Among 13 crystals that contain nickel, a crystal with a mean nearest-neighbour distance of 2.547 Å, within 0.020 Å, was sought. Candidates were calculated one after another using PBE in the unnamed code.

The table below gives the known mean atomic mass of each candidate.

| candidate | structure | mean atomic mass (u) |
|---|---|---|
| CoNiSb2 | P4mm | 90.29 |
| NiPtGe2 | Pmn2_1 | 99.76 |
| In4Ni | I4/mmm | 103.59 |
| FeCo6Ni5 | P3m1 | 58.58 |
| NiCu2Sn | F-43m | 76.12 |
| Ni2Cu5 | R-3m | 62.16 |
| HfTiNi2Sn2 | Pmn2_1 | 96.86 |
| Co4NiRh2 | Imm2 | 71.46 |
| Mn2Fe2Ni | Fmm2 | 56.05 |
| ZrNiP2 | P4/nmm | 52.97 |
| Ti2NiPdSi2 | P2_1/m | 52.84 |
| In8NiAg3 | P422 | 108.41 |
| Ni4IrSi10 | Immm | 47.19 |

Among crystals that contain nickel, a higher mean atomic mass had mostly gone with a larger mean nearest-neighbour distance in earlier results, and the choice was guided by this.

The search began with ZrNiP2, whose mean nearest-neighbour distance came out as 2.464 Å. Being too low, the value called for a crystal with a higher mean atomic mass. Ni2Cu5, at 62.16 u, was chosen and gave 2.526 Å. A straight line through the last two results put the target at a mean atomic mass of about 65.27 u. Of the remaining candidates, Co4NiRh2 came nearest, with 71.46 u, and it gave 2.467 Å. With Co4NiRh2, the value went the wrong way despite the rule of thumb, so mean atomic mass was not the only factor. The search was continued. To bring the value up toward the target, CoNiSb2 was taken next for its higher mean atomic mass of 90.29 u. The result was 2.550 Å. Its result lay close enough to the target of 2.547 Å, so this was the crystal that was looked for.